# Target maximum zone-centre phonon frequency without LO shift among crystals that contain magnesium

Among 9 crystals that contain magnesium, a crystal with a maximum zone-centre phonon frequency without LO shift of 220 cm⁻¹, within 10 cm⁻¹, is sought. Each candidate is calculated in turn with AM05 using VASP.

Earlier calculations give the following values of bulk modulus for the candidates.

| candidate | bulk modulus (GPa) |
|---|---|
| SrMgTe2 (P4/mmm) | 38.2 |
| Mg2Ge (antifluorite) | 52.4 |
| SrMgO2 (P4/mmm) | 108.6 |
| MgS (rock salt) | 77.1 |
| Mg2ZrTiO6 (P4/mmm) | 176.5 |
| MgAuSb (half-Heusler) | 79.0 |
| Mg2Sn (antifluorite) | 43.0 |
| SrMgS2 (P4/mmm) | 58.6 |
| Mg2AlCuSe4 (I-42m) | 56.1 |

Earlier results for crystals that contain magnesium show that a higher bulk modulus mostly comes with a higher maximum zone-centre phonon frequency without LO shift. This trend guides the choice of candidates.

Candidate 1 is MgS, and the result is 241 cm⁻¹. Too high. Moving to a lower bulk modulus, the next candidate is SrMgS2 (58.6 GPa), with a result of 300 cm⁻¹. Contrary to expectation, SrMgS2 gave a result further from the target, so the bulk modulus is not the sole determinant. The search proceeds. With the result too high, the search turns to a lower bulk modulus. Mg2Sn, with 43.0 GPa, gives 216 cm⁻¹. This matches the target within the tolerance, so this crystal is the one sought.